On the biaxial strain in the (001) plane at which GaIn4AsP4 (Cm) attains a set volume per atom

Sought: the biaxial strain in the (001) plane at which the volume per atom of GaIn4AsP4 (Cm) reaches 24.259 Å³, within 0.050 Å³. This is answered by calculations with PBEsol in VASP. No settings other than -2, -1, 0, +1 and +2 % are available for runs.

At 0 %, the first result is 24.761 Å³. So far the result is too high. It is known that stretching a crystal usually gives it more volume. The next setting was therefore −1 %, which gave 24.509 Å³.

A linear estimate from the last two runs puts the target near −2.0 %. The closest setting available is −2 %, which gives 24.251 Å³. This is within the tolerance of the target, and the search ends.